# Protocol: the pressure needed for a target lattice parameter a of TiSiC2 (P6_3mc)

At which pressure does the lattice parameter a of TiSiC2 (P6_3mc) come to 3.1989 Å, within 0.0020 Å? I settle this with PBEsol calculations in SIESTA. The set of settings I can compute is fixed to 0, 4, 8 and 12 GPa, and no other setting can be checked.

I start at 0 GPa. The result is 3.2332 Å.

The result so far is too high. Since pressure usually shortens the lattice parameters, I move to 8 GPa, which gives 3.2001 Å.

That meets the target of 3.1989 Å within the tolerance, and the search ends after two runs.